The aim is to find, among 13 crystals that contain indium, a crystal whose minimum direct gap is 1.01 eV to within 0.09 eV. Candidates are calculated one after another using TPSS in VASP. Prior to these calculations, all structures were relaxed using r2SCAN.

For all candidates, the mean atomic mass is available in advance, as follows.

| candidate | mean atomic mass (u) |
|---|---|
| AlGa3InAs4P (Cm) | 68.2 |
| Sc2Al3InN6 (Cm) | 30.8 |
| In2O3 (Pbcn) | 55.5 |
| LaYIn2O6 (P4/mmm) | 55.3 |
| Sr2NbInO6 (P4/mmm) | 47.9 |
| ScAlIn2O6 (R3) | 39.8 |
| AlGa3InSbAs4 (Cm) | 77.2 |
| ZnIn2Se4 (spinel) | 87.3 |
| Al5InSb5As (Cm) | 77.8 |
| LiInO2 (P6_3/mmc) | 38.4 |
| In2O3 (R-3c) | 55.5 |
| In3Ru (P4_2/mnm) | 111.4 |
| InBO3 (R-3c) | 34.7 |

Previous calculations on crystals that contain indium show that a smaller minimum direct gap is mostly found together with a higher mean atomic mass. The next candidate is chosen with this in mind.

The search starts with AlGa3InSbAs4, and the result is 0.28 eV.

Since the value falls short of the target, the next candidate has a lower mean atomic mass. This is In2O3 (Pbcn) (55.5 u), which yields 1.04 eV.

This is the crystal that was sought, and the search ends here.